**Searching among crystals of space group P-3m1 for a target mean nearest-neighbour distance**

Using rSCAN in VASP, we calculate the mean nearest-neighbour distance of 13 crystals of space group P-3m1 one by one until a value of 2.46 Å, within 0.03 Å, is found. As a guide, the known values of the mean atomic mass are listed below for each candidate.

| candidate | mean atomic mass (u) |
|---|---|
| Ta2NbP3 | 91 |
| AlGa2N3 | 35 |
| VMoC2 | 43 |
| NaLi2LaBi2 | 99 |
| PdPtTe4 | 135 |
| Sc2InN3 | 41 |
| TiTa | 114 |
| TaV | 116 |
| Ta2CN | 97 |
| Lu2MgC2 | 80 |
| MgTl2C2 | 91 |
| ZnCd2F6 | 45 |
| K2PdC2 | 42 |

In crystals of space group P-3m1, as earlier results show, those with a higher mean atomic mass mostly also have a larger mean nearest-neighbour distance. The search is directed accordingly.

The search begins with AlGa2N3. Its mean nearest-neighbour distance is 2.07 Å. The result lies below the target. Moving to a higher mean atomic mass, we calculate Lu2MgC2 (mean atomic mass 80 u) and find 2.44 Å. This crystal matches the target of 2.46 Å within the tolerance and is the one that was looked for.